# SiSn6C5 (Cm): pressure required for a given lattice parameter b

For SiSn6C5 (Cm), the pressure giving a lattice parameter b of 3.1841 Å, to within 0.0070 Å, was sought through a series of calculations with r2SCAN in the unnamed plane-wave code. At no setting other than 0, 2, 4 and 6 GPa was a run possible.

The run at 0 GPa came first and gave 3.2634 Å. The value so far was too high. Since pressure usually shortens the lattice parameters, the next run used 4 GPa, which gave 3.1513 Å.

The straight line through the two most recent results crossed the target near 2.8 GPa. At 2 GPa, the nearest available setting, the result was 3.1821 Å. This was within the tolerance, and the search ended.